**Which biaxial strain in its plane gives GeSb2Te4 (single layer) the band gap I want**

At which biaxial strain in its plane does the band gap of GeSb2Te4 (single layer) reach 0.28 eV, within 0.01 eV? I answered this with PBE calculations in FLEUR MaX-R8.1. The crystal structures were relaxed with PBEsol before these calculations. Runs are possible at -0.75, 0, +0.75 and +1.5 % and at no other settings.

I started at 0 %, which gives 0.43 eV. Since the result is too high and I could not yet tell which way to move, I tried +0.75 %: 0.35 eV. A straight line through the last two runs reaches the target at about +1.41 %. The nearest setting available is +1.5 %, which gives 0.28 eV. The target of 0.28 eV is met within the tolerance, and the search stops.